Using PBEsol in VASP, I search for the biaxial strain in the (0001) plane that gives FeCoNi2 (R-3m) a volume per atom of 10.40 Å³, with a tolerance of 0.01 Å³. The available settings are -1.5, -1, -0.5 and 0 %. I cannot run the calculation at any other value.

Starting at 0 %, I get 10.56 Å³.

So far the result has been too high. Stretching a crystal usually gives it more volume, which is why I chose -0.5 % for the next run. The result was 10.48 Å³.

From the last two runs, a linear estimate gives roughly -1.00 %. I use -1 %, as close as the settings allow, and get 10.40 Å³.

The search is complete after three runs, as the result falls within the tolerance.